Screening of crystals of space group I-42m that contain selenium by band gap

Target: band gap of 3.521 eV, within 0.070 eV, among 8 crystals of space group I-42m that contain selenium. Method HISS, program unnamed, one candidate per run. The calculations used structures previously relaxed with r2SCAN.

Candidates and their mean atomic masses, known in advance:

```json
[
  {"candidate": "CdAg2GeSe4", "mean atomic mass (u)": 89.6},
  {"candidate": "GaCd2AgSe4", "mean atomic mass (u)": 89.8},
  {"candidate": "MgCu2SnSe4", "mean atomic mass (u)": 73.2},
  {"candidate": "BaNa2SiSe4", "mean atomic mass (u)": 65.9},
  {"candidate": "CdAg2SiSe4", "mean atomic mass (u)": 84.0},
  {"candidate": "CdAg2SnSe4", "mean atomic mass (u)": 95.3},
  {"candidate": "Mg2GaAgSe4", "mean atomic mass (u)": 67.8},
  {"candidate": "Cu2HgSnSe4", "mean atomic mass (u)": 95.3}
]
```

In earlier results for crystals of space group I-42m that contain selenium, the band gap is mostly smaller where the mean atomic mass is higher. This was taken as a guide for the search among crystals of space group I-42m that contain selenium.

Starting with Mg2GaAgSe4, a band gap of 2.936 eV is obtained. Below target, hence a candidate with a lower mean atomic mass: BaNa2SiSe4 (mean atomic mass 65.9 u) gives 3.527 eV. This matches the target within the tolerance, and the search ends with this crystal.